The goal is a transverse strain of 0.7 % for ScGaO3 (P6_3/mmc), give or take 0.1 %. The question is what strain along [0001] under uniaxial stress gets there. We use MACE-MPA-0 calculations in MACE to find out. Runs were possible at a fixed set of settings only. These were -2, -1, +1 and +2 %.

The search begins at +2 %, with a result of -0.6 %. The search tries -1 % next and gets 0.3 %. The reason for this choice is simple. The value was too low, and a crystal that is stretched in one direction usually shrinks across it. Fitting a straight line to the last two runs gives about -2.3 %. So the next run is at -2 %. It gives 0.7 %. That meets the target of 0.7 %, so the search is over.